PBE calculations in VASP, one candidate at a time, seek a volume per atom of 18.2 Å³ (within 0.8 Å³) among 10 crystals of space group Cmmm.

Each candidate's mean atomic mass is known beforehand and listed below.

| candidate | mean atomic mass (u) |
|---|---|
| Y | 88.91 |
| Rh | 102.91 |
| BC5 | 11.81 |
| MgZrH4 | 19.93 |
| In4PtSe | 122.22 |
| GaBiO2 | 77.68 |
| Si3N4 | 20.04 |
| AgSn2 | 115.10 |
| Si3Sn | 50.74 |
| Si3Ge2 | 45.90 |

Earlier results for crystals of space group Cmmm show that a higher mean atomic mass mostly goes with a larger volume per atom. This guides the choice among the candidates.

The search starts with Si3N4, whose volume per atom comes out as 8.4 Å³.

Too low. Next is GaBiO2, whose mean atomic mass is higher at 77.68 u, giving 18.1 Å³.

The value falls inside the tolerance, so the search stops with this crystal.